Using r2SCAN in the unnamed code, we calculate the minimum direct gap of one candidate at a time, looking among 10 crystals that contain aluminium for one that gives 1.476 eV within 0.100 eV. The structures used here were relaxed beforehand with PBE, another method. Here is the mean atomic mass of each candidate, known before the search begins.

```
candidate   structure  mean atomic mass (u)
Al2S3            P6_1                 30.03
Y2Al3BN6           Cm                 29.47
AlGa3O6            R3                 33.21
Zn2Al2CdO6        R3m                 35.74
Al3In2BN6          Cm                 33.79
La2YAlO6       P4/mmm                 48.97
Sc2Al3BN6          Cm                 22.14
Al2GaN3            Cm                 27.62
GaAlN2             Cm                 31.18
GaAlSb2           R3m                 85.06
```

For crystals that contain aluminium, earlier results suggest that a higher mean atomic mass usually goes with a smaller minimum direct gap. This helps us decide which candidate to try.

Starting with Sc2Al3BN6, we get a minimum direct gap of 3.307 eV.

To bring the value down toward the target, we try La2YAlO6, with a higher mean atomic mass of 48.97 u. The result is 2.300 eV.

We are above the target, so we go to GaAlSb2, whose mean atomic mass of 85.06 u is higher. This gives 0.513 eV.

The search is now finished, and it has not found the crystal we were after. From the rule behind the search and the values computed so far, the mean atomic mass should fall between 48.97 u and 85.06 u. Checking the remaining candidates shows that none of them is in this range. The nearest result came from La2YAlO6, at 2.300 eV.